Which of 12 crystals of two elements has a density of 10.94 g/cm³, within 0.40 g/cm³? The density is calculated with PBEsol+D3 in GPAW, one candidate at a time. The mean atomic mass of each candidate is already known and is listed in the table below.

| candidate | structure | mean atomic mass (u) |
|---|---|---|
| MgS | rock salt | 28 |
| AlCu3 | Fm-3m | 54 |
| Ni3Pt | Cu3Au type | 93 |
| CuPd | Cmmm | 85 |
| Fe3Ge | Fm-3m | 60 |
| PbTe | rock salt | 167 |
| TiAu | P4/nmm | 122 |
| CrB2 | P6/mmm | 25 |
| TiAg | P4/nmm | 78 |
| Al3Cu | P4/mmm | 36 |
| MgO2 | R-3m | 19 |
| AlAu | CsCl type | 112 |

To choose among the candidates, we use what earlier results for crystals of two elements show: a higher mean atomic mass mostly comes with a higher density.

1. The first candidate is TiAg, with a density of 8.10 g/cm³.
2. That is too low, so the next candidate has a higher mean atomic mass: AlAu, with 112 u. It gives 11.83 g/cm³.
3. A straight line through the last two results puts the target at a mean atomic mass of about 104 u. Of the candidates left, Ni3Pt comes nearest (93 u), and it gives 13.42 g/cm³.
4. Contrary to the rule of thumb, Ni3Pt takes the value further from the target. Clearly the mean atomic mass is not the only factor, and we go on. Since the result lies above the target, we turn to a crystal with a lower mean atomic mass. This is CuPd, at 85 u, and it gives 10.93 g/cm³.

The search ends with this crystal, after four runs.